The aim is to find the biaxial strain in its plane at which the mean nearest-neighbour distance of Zr4Se7S (single layer) reaches 2.6584 Å, within 0.0020 Å. Calculations with PET-OMat-S in UPET are used to answer this. Calculations are available only at the settings -1.5, 0, +1.5 and +3 %.

The search begins at 0 %, where the result is 2.6683 Å. At this stage the value was too high. It is known that stretching a crystal usually moves its atoms apart. The search therefore turned to -1.5 %, and the result was 2.6578 Å. This meets the target of 2.6584 Å within the tolerance, and the search concludes after two runs. Exactly 2.6584 Å would correspond, by interpolation between the runs, to about -1.41 %.